The question is at which share of As replaced by P the lattice parameter c of CaAgAs (P-62m) reaches 4.200 Å, within 0.005 Å. Calculations with PET-MAD-S 1.6 in UPET answer it. The permitted settings are 0, 33.3, 66.7 and 100 %. Runs at other settings are not possible.

The first run, at 0 %, gives 4.304 Å. The first setting tried was the outermost one available. The value it produced was too high. Only one direction is left open. The next run uses 66.7 % and returns 4.229 Å.

A linear estimate from the last two runs puts the target near 92 %. The run is made at 100 %, the closest setting. The result is 4.198 Å. This lies within the tolerance, and the search ends.